We seek the pressure at which K2TeCl6 (Fm-3m) has an effective electron mass of 0.46 mₑ, within 0.01 mₑ. The calculations use PBEsol in Quantum ESPRESSO 7.5. The search is limited to the settings 0, 1, 2 and 4 GPa.

The first run is at 0 GPa. It gives 0.51 mₑ. An extreme setting was tried first. The value there is too high. Only one direction is left open. Setting 1 GPa is run next. It yields 0.46 mₑ. That lies within the tolerance. The search took two runs.